Bulk modulus as a selection criterion for crystals that contain strontium

A crystal is sought among 11 crystals that contain strontium whose bulk modulus lies within 5.00 GPa of 95.67 GPa. The candidates are calculated in turn with MACE-MPA-0, run in MACE. For each candidate, the table lists the formation energy obtained in earlier calculations.

\begin{tabular}{lrr}
\hline
candidate & structure & formation energy (eV/atom) \\
\hline
Ba2SrSi6 & C2/m & -0.35 \\
Sr2OsGeO6 & Fm-3m & -2.05 \\
Sr2Hf3PbO9 & P4/mmm & -3.25 \\
BaSrSn & Imm2 & -0.49 \\
SrCaO2 & P-6m2 & -2.85 \\
Sr6SnPbO2 & Fm-3m & -1.54 \\
BaSrCuO3 & C2/m & -2.13 \\
SrMnCoAs2 & I-4m2 & -0.61 \\
BaSrCuTeO2 & P4/mmm & -1.80 \\
SrCaRu2O6 & P4/mmm & -1.85 \\
SrZrO2 & R3m & -2.60 \\
\hline
\end{tabular}

For crystals that contain strontium, earlier results suggest that a higher formation energy usually comes with a lower bulk modulus, so the choice follows that trend.

We start with BaSrCuTeO2, which gives 59.28 GPa. The result is below the target. The next candidate should have a lower formation energy, and SrZrO2 (formation energy -2.60 eV/atom) gives 97.08 GPa. This matches the target of 95.67 GPa within the tolerance. The crystal sought has been found.